Sought: which of 10 crystals that contain silicon has an elastic constant C12 of 22.7 GPa, within 2.0 GPa. The elastic constant C12 is calculated with r2SCAN+rVV10 in the unnamed plane-wave code, one candidate at a time.

Earlier calculations give the following values of volume per atom for the candidates.

| candidate | volume per atom (Å³) |
|---|---|
| MgSiO3 (R3c) | 8.319 |
| BaMg4Si3 (P4/mmm) | 22.653 |
| MgSiP2 (I-42d) | 20.726 |
| SiGeS4 (P-4m2) | 21.520 |
| SiSnS4 (P-4m2) | 23.276 |
| SiGe (zinc blende) | 21.161 |
| SiGe3 (P-4m2) | 21.853 |
| SiPbS4 (P-4m2) | 23.827 |
| TiSiS4 (P-4m2) | 22.123 |
| MgSiAs2 (I-42d) | 23.195 |

Earlier results for crystals that contain silicon show that those with a larger volume per atom mostly have a lower elastic constant C12. This was used to guide the choice.

A first calculation, for SiPbS4, gives 0.4 GPa. Below target, so the next candidate has a smaller volume per atom: SiGe3 at 21.853 Å³, giving 22.6 GPa. This crystal is the one sought, and the search ends.